Screening crystals of four elements for a target Debye temperature

There are 10 crystals of four elements. We need one with a Debye temperature of 699.6 K within 10.0 K. Each candidate is run separately with MACE-MPA-0 in MACE.

Earlier calculations give the volume per atom of each candidate:

| candidate | structure | volume per atom (Å³) |
|---|---|---|
| CaTiSeO2 | P4/mmm | 15.957 |
| TiSbTe2Se2 | Pm | 30.779 |
| Ba2HfNbO6 | P4/mmm | 14.628 |
| La2TaNbO8 | C2 | 14.203 |
| LaGdV2O8 | I-4m2 | 14.951 |
| Zr3HfW2N6 | P-3m1 | 11.623 |
| ScIn2Cu3O6 | C2/m | 14.034 |
| MgInPO5 | P2_1/c | 13.334 |
| HfTi2CN2 | P-3m1 | 10.518 |
| MgCd2Se2S | P2_1 | 27.820 |

Earlier results on crystals of four elements are used here. In that group, the Debye temperature is mostly lower where the volume per atom is larger.

1. The first run is on LaGdV2O8. It gives 382.3 K.
2. Too low. We choose HfTi2CN2, with a smaller volume per atom of 10.518 Å³. It gives 696.1 K.

That matches the target of 699.6 K. This is the crystal sought.